**Among crystals that contain cobalt, one with the right density of states near the Fermi level**

The goal is a crystal with a density of states near the Fermi level of 0.827 states/eV per atom, within 0.030 states/eV per atom, from a pool of 14 crystals that contain cobalt. Calculations with AM05, run in Quantum ESPRESSO, check the candidates one by one. The atomic positions and cell shapes were taken from PBEsol relaxations done beforehand.

For each candidate, the table below gives its mean atomic mass, which is known beforehand.

| candidate | structure | mean atomic mass (u) |
|---|---|---|
| CoSi2 | fluorite | 38.37 |
| AlCo2CuO4 | C2/m | 34.05 |
| CoNiRu2 | P2/m | 79.94 |
| CdCoSi2As2 | R3m | 62.89 |
| CrCo2Si | Heusler | 49.49 |
| La2TiCoO6 | P4/mmm | 48.06 |
| Co2PdPt3Si3 | Amm2 | 99.31 |
| CoCu | WC type | 61.24 |
| Co2Pt2SiGe3 | Pm | 94.25 |
| MnGaCo2 | Heusler | 60.63 |
| CoCuPt2 | R3m | 128.16 |
| GaFeCo2 | Heusler | 60.86 |
| CrCoTe2 | P-3m1 | 91.53 |
| Fe2CoCuB4 | Imm2 | 34.68 |

The search is guided by earlier results for crystals that contain cobalt, in which a higher mean atomic mass usually came with a higher density of states near the Fermi level.

Calculated first, Co2Pt2SiGe3 yields a density of states near the Fermi level of 0.230 states/eV per atom. The result lies below the target. We move to a crystal with a higher mean atomic mass, CoCuPt2 (128.16 u), and get 0.839 states/eV per atom. That matches the target of 0.827 states/eV per atom within the tolerance, so the search ends with this crystal.